Suppose we need the minimum direct gap of KLi2PS4 (I-42m) to be 2.40 eV, to within 0.02 eV. At which thickness of a film with (100) faces does that happen? Calculations with PBE in VASP can tell us. Before you choose, check which settings are available. The calculations exist only for 6.5, 9.8, 13 and 16.3 Å.

Our first try is at 6.5 Å, and it gives 2.74 eV. The first run already used a setting at the end of the range, and its value came out too high. That leaves only the settings on one side of it, so the next run uses 9.8 Å. It gives 2.58 eV. The direction was right, yet the step was too small. Going on to 16.3 Å gives 2.40 eV. We are now within the tolerance, which ends the search after three runs.